Locating the biaxial strain in the (110) plane at which NiPt3 (Cu3Au type) reaches a target mean nearest-neighbour distance

The aim is to find the biaxial strain in the (110) plane that brings the mean nearest-neighbour distance of NiPt3 (Cu3Au type) to 2.6780 Å, within 0.0050 Å. We answer this with MEAM in LAMMPS 22 Jul 2025. The available settings are limited to -3.6, -2.4, -1.2 and 0 %.

A first run at 0 % gives a value of 2.7104 Å.

So far the result is too high. From physics, stretching a crystal usually moves its atoms apart. This points to −1.2 %, and the run gives 2.6779 Å. This lies within the tolerance of the target, and the search ends here.